The question is which strain along [001] under uniaxial stress gives ZrHfV2Si2Ge2 (Pmm2) a volume per atom of 15.824 Å³, allowing 0.008 Å³. It is settled by PBEsol calculations in VASP 6.6.1. The data cover the settings -2.25, -1.5, -0.75 and 0 % and no others.

The search begins at 0 %, with a result of 15.882 Å³. Given that stretching a crystal usually gives it more volume, and that the present result is too high, the search continues with −1.5 %. The value there is 15.808 Å³. The target now lies between the results at −1.5 % and 0 %, so the next run is at −0.75 %, between them. It gives 15.849 Å³. Between −1.5 % and −0.75 %, which are neighbours among the available settings, the result passes through 15.824 Å³, yet neither run lands within the tolerance. The search ends with −1.5 % as the closest, at 15.808 Å³. Interpolating linearly gives about −1.21 %.